Calculations with PET-OMat-S+D3(BJ) in UPET 0.3.1 are used to determine the biaxial strain in the (100) plane at which the mean nearest-neighbour distance of Mg3ZnO4 (Pmmm) equals 2.091 Å, within 0.002 Å. The settings at which a calculation may be performed are restricted to -1, 0, +1 and +2 %.

A first run is made at 0 %, and a value of 2.107 Å is obtained. The next setting is fixed by the observation that stretching a crystal usually moves its atoms apart. As the present value is too high, the run is made at -1 %. It gives 2.092 Å. The result agrees with the target within the tolerance, so the search is stopped after two runs.